Selection of a crystal with a target elastic constant C12 from crystals that contain silicon

This section describes a search among 12 crystals that contain silicon for an elastic constant C12 of 83.89 GPa, with a tolerance of 4.00 GPa. Calculations are performed with PET-OMat-S in UPET, one candidate at a time.

The following table lists the formation energy of every candidate, as known from earlier calculations.

```
candidate   structure  formation energy (eV/atom)
Si5Sn3            R3m                       0.162
V2SiC            R-3m                      -0.474
Hf3SiN4         Pm-3m                      -1.208
TiTaSi2          R-3m                      -0.279
BeAl2SiP4       I-42m                      -0.486
GaNi6Si2        P-62m                      -0.438
Si14GePb        P-4m2                       0.092
MgAg2SiTe4        I-4                      -0.287
Si7Ge3          I-4m2                       0.013
SmNi2Si3       P6/mmm                      -0.611
Hf2TaSiC2        P3m1                      -0.813
Zr2Si3C5         P3m1                      -0.073
```

Candidates are selected using a trend found in earlier results for crystals that contain silicon: those with a higher formation energy mostly have a lower elastic constant C12. The first candidate is Hf3SiN4, for which an elastic constant C12 of 98.88 GPa is obtained. A higher formation energy is sought in the next candidate because the last result lies above the target. This leads to Hf2TaSiC2, with -0.813 eV/atom, which gives 109.83 GPa. Contrary to expectation, Hf2TaSiC2 gives a value further from the target. This indicates that the formation energy is not all that counts, and further candidates are considered. A higher formation energy is sought in the next candidate because the last result lies above the target. This leads to SmNi2Si3, with -0.611 eV/atom, which gives 101.62 GPa. From the last two results, a linear estimate points to a formation energy of roughly -0.175 eV/atom. Among those left, Zr2Si3C5 is closest with -0.073 eV/atom. It returns 82.14 GPa. The target is thereby met within the tolerance, and this crystal is taken as the one looked for.